The electron affinity of 13 films that contain germanium is to be calculated with r2SCAN in GPAW 26.7.0, one candidate at a time, until one meets 4.38 eV within 0.10 eV. All structures had previously been relaxed with PBE, a different method from the one used for the properties. Earlier calculations provide the band gap for every candidate, as summarised below.

| candidate | crystal structure | film | band gap (eV) |
|---|---|---|---|
| SiGe(11-20) | wurtzite | 5.9 Å, H-capped | 2.45 |
| SiGeSn2(110) | C2/m | 12.2 Å, H-capped | 1.06 |
| Si2GeC(100) | Pmn2_1 | 8.6 Å | 0.53 |
| GeSn(110) | zinc blende | 11.0 Å, H-capped | 0.59 |
| CdGe2Te3(11-20) | – | 13 Å, Cd at the surface | 0.64 |
| GeTe(11-20) | R3m | 12.7 Å | 0.83 |
| Ge2PbTe3(11-20) | – | 13 Å, Pb at the surface | 0.68 |
| Si3GeSn2(010) | Cm | 4.1 Å, H-capped | 2.04 |
| SiGeSn(010) | Cm | 4.2 Å, H-capped | 2.15 |
| ZrGeTe4(110) | Cmc2_1 | 11.5 Å | 0.55 |
| SiGe3(11-20) | P3m1 | 8.0 Å, H-capped | 1.65 |
| Ge4F(0001) | – | 13 Å, H-capped, F at the surface | 0.30 |
| Ge4Br(0001) | – | 13 Å, H-capped, Br at the surface | 0.26 |

For films that contain germanium, earlier results indicate that the electron affinity is mostly smaller where the band gap is larger, and the search made use of this. We begin with SiGe3(11-20), which gives 3.24 eV. The value falls short of the target, so the next candidate has a smaller band gap. This is GeTe(11-20), with 0.83 eV, and it gives 4.10 eV. The straight line through the last two points reaches the target at a band gap near 0.56 eV, and ZrGeTe4(110), whose band gap of 0.55 eV is closest among those left, yields 4.34 eV. Its value matches the target of 4.38 eV within the tolerance, so this crystal is the one the search was looking for.